Selecting the pressure for a given lattice parameter a in Si (diamond)

This section seeks the pressure for which Si (diamond) attains a lattice parameter a of 5.393 Å, allowing a deviation of 0.007 Å. The lattice parameter a is calculated with PBE using VASP. Runs were possible at 0, 2, 4, 6 and 8 GPa only, and the discussion below is confined to these settings.

A first run is made at 8 GPa, yielding 5.331 Å. At 6 GPa, the calculation gives 5.361 Å. This setting was selected because the preceding value was too low and because pressure usually shortens the lattice parameters. The straight line defined by the last two results crosses the target at roughly 3.9 GPa. The run at 4 GPa, the nearest setting, gives 5.394 Å. The result agrees with the target of 5.393 Å to within the tolerance, so no further runs are required.